## Selecting from crystals of space group I-42m by elastic constant C44

Target: elastic constant C44 of 41 GPa ± 1 GPa among 10 crystals of space group I-42m. Candidates are calculated one by one with PBEsol in SIESTA 5.4.2. Earlier calculations give the formation energy of each candidate:

```
candidate   formation energy (eV/atom)
GaCu2BS4                       -0.5670
NaMg2AlSe4                     -1.1221
Li3NbO4                        -2.4920
Mg2AlAuTe4                     -0.4629
GaTlCu2S4                      -0.4785
Li3BiO4                        -1.5269
Li3VO4                         -2.4710
LiMg2AlSe4                     -1.1566
Mg2AlAgSe4                     -0.8965
Mg2AlAgTe4                     -0.5230
```

Among crystals of space group I-42m, a higher formation energy has mostly gone with a lower elastic constant C44 in earlier results. The search uses this to pick candidates.

1. The search starts at GaTlCu2S4, which gives an elastic constant C44 of 35 GPa.
2. Below target. Next is Mg2AlAgSe4, with a lower formation energy of -0.8965 eV/atom: 20 GPa.
3. The result for Mg2AlAgSe4 moved away from the target, against the rule of thumb. Formation energy is not all that counts. The search continues. To bring the value up, Li3BiO4 is chosen for its lower formation energy (-1.5269 eV/atom). Result: 41 GPa.

The result is close enough to 41 GPa, and the search ends with this crystal.